**Finding the biaxial strain in the plane normal to [001] that gives Ga2O3 (corundum) a chosen band gap**

The task is to find the biaxial strain in the plane normal to [001] at which Ga2O3 (corundum) has a band gap of 3.06 eV, to within 0.03 eV. The calculations use LDA in the unnamed plane-wave code. Only the following settings are available for runs: 0, +0.75, +1.5, +2.25 and +3 %.

A first calculation at +3 % yields 2.45 eV. An initial calculation at the limit of the range gave a value below the target. Only settings in one direction are therefore left, and +1.5 % follows with 2.77 eV.

A straight line through the last two runs reaches the target at about +0.14 %. The nearest available setting is 0 %, which gives 3.04 eV. That is within the tolerance, and the search is complete.